**Which of the crystals that contain magnesium has the wanted formation energy**

This entry searches 14 crystals that contain magnesium for one with a formation energy of −0.66 eV/atom, within 0.07 eV/atom. Each candidate is calculated in turn with r2SCAN in VASP.

For each candidate, the mean nearest-neighbour distance is known from earlier calculations:

| candidate | structure | mean nearest-neighbour distance (Å) |
|---|---|---|
| Mg4Hg2Te4SeS | C2 | 2.67 |
| Ca2MgTe3 | P-3m1 | 3.09 |
| Mg2ZnHgO4 | P4/mmm | 2.23 |
| MgZn7O8 | Cm | 1.97 |
| Mg2GeSnO6 | R3 | 1.95 |
| MgAl4CdO8 | F-43m | 1.94 |
| Mg2ZnCu3S6 | P2/m | 2.39 |
| MgCu2S2 | I4/mmm | 2.50 |
| MgSe | wurtzite | 2.57 |
| Mg2Cd2TeS3 | Pmmm | 2.70 |
| MgAlB4 | Immm | 1.97 |
| MgCd3O4 | Cmmm | 2.25 |
| MgZn2CdSeS3 | Cm | 2.40 |
| RbMgBi | P4/nmm | 3.26 |

In earlier results for crystals that contain magnesium, the ones with a larger mean nearest-neighbour distance mostly had a higher formation energy as well. This serves as a guide for the search.

1. The first crystal calculated is MgAl4CdO8. Its formation energy is −3.01 eV/atom.
2. Since the result is below the target, a crystal with a larger mean nearest-neighbour distance comes next. RbMgBi, at 3.26 Å, gives −0.62 eV/atom.

That is close enough to −0.66 eV/atom, which makes this the crystal the search was after.